Among 10 crystals of space group R-3m that contain carbon, we looked for a density of 7.5 g/cm³ to within 0.3 g/cm³, calculating one candidate at a time with PBEsol in Quantum ESPRESSO 7.5. We used the known mean atomic mass of the candidates, listed here.

| candidate | mean atomic mass (u) |
|---|---|
| Hf4C3N | 95.50 |
| Ti4C3N | 30.19 |
| ZrNbC2 | 52.04 |
| GeC | 42.32 |
| Zr4C3N | 51.87 |
| Nb2CN | 52.96 |
| Hf2Nb3C5 | 69.58 |
| Ta3WC4 | 96.84 |
| CaCN2 | 20.03 |
| FeCoC4 | 27.14 |

Earlier results for crystals of space group R-3m that contain carbon showed that those with a higher mean atomic mass mostly have a higher density. This guided the choice of candidates.

1. The first candidate was CaCN2, and its density came out as 2.3 g/cm³.
2. The result fell short of the target, so we went to Nb2CN, whose mean atomic mass of 52.96 u is higher. It gave 8.1 g/cm³.
3. The last two results, on a straight line, pointed to a mean atomic mass of about 49.55 u. Among those left, Zr4C3N (51.87 u) was nearest. Its result was 6.9 g/cm³.
4. Too low. The next candidate, ZrNbC2, had a higher mean atomic mass of 52.04 u and came out at 7.3 g/cm³.

This was the crystal we were looking for, so the search ended after four runs.